The question is at which thickness of a film with (11-20) faces the density of states near the Fermi level of Nb2MoCN2 (P-6m2) reaches 0.62 states/eV per atom, within 0.02 states/eV per atom. Calculations with rev-vdW-DF2 in CP2K answer it. These calculations start from structures relaxed with PBE. The permitted settings are 4.4, 5.9, 7.4 and 8.9 Å. Runs at other settings are not possible.

Run one is at 8.9 Å. It gives 0.49 states/eV per atom. The opening run used the extreme setting at one end. Its value lay below the target. The remaining candidates all lie on one side of it. Of these, 5.9 Å comes next. It yields 0.65 states/eV per atom. Between 5.9 Å and 8.9 Å the value passes the target. The setting 7.4 Å is tried next. It yields 0.61 states/eV per atom. This lies within the tolerance, and the search ends.